# Finding the number of layers that gives GaInSeS (R3m) the wanted band gap

The aim was to find the number of layers at which GaInSeS (R3m) has a band gap of 0.40 eV, to within 0.07 eV, using PBE+D3(BJ) calculations in GPAW 26.7.0. The available runs are restricted to 1, 2, 3 and 4 layers, and intermediate settings were not computed.

At 2 layers, the starting point, the result is 1.26 eV. This is too high, and since one run does not show which way to go, we made a second run at 3 layers, which gives 0.82 eV. The change was in the right direction but too small, and the next run, at 4 layers, goes further. It gives 0.45 eV. With this the target of 0.40 eV is met within the tolerance, and the search is complete.

For reference, the runs just described are summarised below in the order in which they were performed.

```
layers,band gap (eV)
2,1.26
3,0.82
4,0.45
```